This section determines the strain along [001] under uniaxial stress at which GaAlP2 (Pmc2_1) has a mean nearest-neighbour distance of 2.3773 Å, to within 0.0005 Å, using SevenNet-l3i5 calculations in SevenNet 0.13.0. Only a fixed set of settings could be run, namely -1.2, 0, +1.2 and +2.4 %.

A first run at -1.2 % resulted in 2.3722 Å.

It is known that stretching a crystal usually moves its atoms apart. Because the current value was too low, this pointed to 0 % as the next setting, and the run there gave 2.3761 Å.

Since the value moved toward the target but fell short, I went further, to +2.4 %, and obtained 2.3815 Å.

The results at 0 % and +2.4 % enclose the target. A run at +1.2 %, between them, gave 2.3787 Å.

This search found no suitable setting. For the neighbouring settings 0 % and +1.2 %, the results lie on either side of 2.3773 Å, each outside the tolerance. I take 0 %, at 2.3761 Å, as the closest, and linear interpolation suggests about +0.6 %.